The goal is to find the biaxial strain in the (001) plane at which the density of Li2PtF6 (P4_2/mnm) comes to 5.251 g/cm³, give or take 0.020 g/cm³. The tool for this is PBEsol, run in VASP. The calculations could be run only at 0, +1, +2 and +3 %.

The search begins at +1 %, which gives 5.369 g/cm³.

A known effect guides the next step: stretching a crystal usually lowers its density. The value so far is too high. So the search moves to +2 %. That run gives 5.292 g/cm³.

The last two runs define a straight line. It hits the target at roughly +2.5 %. At +3 %, the nearest setting, the value is 5.217 g/cm³.

Here the search comes up empty. The target of 5.251 g/cm³ falls between the results of the neighbouring settings +2 % and +3 %. Neither one is close enough. +3 % comes nearest, with 5.217 g/cm³. Interpolating in a straight line suggests the target would be reached at about +2.5 %.